I wanted to find which of 10 films that contain tin has a surface energy of 1.207 J/m², within 0.040 J/m², calculating the surface energy for one candidate at a time with r2SCAN in the unnamed code.

Earlier calculations provide the mean nearest-neighbour distance for all candidates. I list them here.

```
candidate,crystal structure,film,mean nearest-neighbour distance (Å)
Sn2SeS(11-20),R-3m,4.2 Å,2.6597
CuAuSn(100),I4/mmm,4.1 Å,2.5906
Ni3Sn3Bi(010),Cm,8.2 Å,2.5657
SnPbSe2(11-20),R-3m,8.7 Å,2.7836
InSn(110),P4/mmm,11.7 Å,3.1193
InSnBi(100),I4mm,5.4 Å,3.1574
Cu3Sn(0001),P6_3/mmc,6.4 Å,2.6177
IrSnSe(100),P2_1/c,11.8 Å,2.4957
Na6ZnSn2(010),C2/m,8.2 Å,2.9035
Ca2SnO4(100),Pbam,11.5 Å,2.1283
```

Earlier results for films that contain tin link the two properties: a larger mean nearest-neighbour distance mostly means a lower surface energy. I pick the candidate accordingly. Starting candidate: InSn(110), result 0.443 J/m². Since the value falls short of the target, I took Sn2SeS(11-20), whose mean nearest-neighbour distance is smaller at 2.6597 Å. The result was 0.088 J/m². Contrary to the rule of thumb, Sn2SeS(11-20) lies further from the target. The mean nearest-neighbour distance is evidently not all that counts, and I went on with further candidates. To bring the value up, I picked IrSnSe(100), with a smaller mean nearest-neighbour distance (2.4957 Å), and got 1.184 J/m². This crystal is the one I was looking for.